Which of 9 crystals of space group Immm has a volume per atom of 24.4 Å³, within 0.5 Å³? The volume per atom is calculated with PBE in VASP 6.6.1 for one candidate at a time. For each candidate the mean atomic mass is known in advance:

| candidate | mean atomic mass (u) |
|---|---|
| DyCo10Mo2 | 72.6 |
| Co2Ir | 103.4 |
| Tm6InCo2 | 138.5 |
| Ti2NbVO8 | 30.6 |
| Y9V8Fe2Ge10 | 70.5 |
| Ho6Co2Sn | 136.2 |
| Mg4CdO5 | 29.0 |
| Zr3C2N | 52.0 |
| Ti3VO8 | 26.9 |

For crystals of space group Immm, earlier results indicate that mean atomic masses and volumes per atom mostly rise together. Candidates are chosen accordingly.

Starting with Y9V8Fe2Ge10, the calculation gives 18.8 Å³. Below target. Ho6Co2Sn, whose mean atomic mass is higher at 136.2 u, gives 24.7 Å³. This crystal satisfies the search for 24.4 Å³. Total: two runs.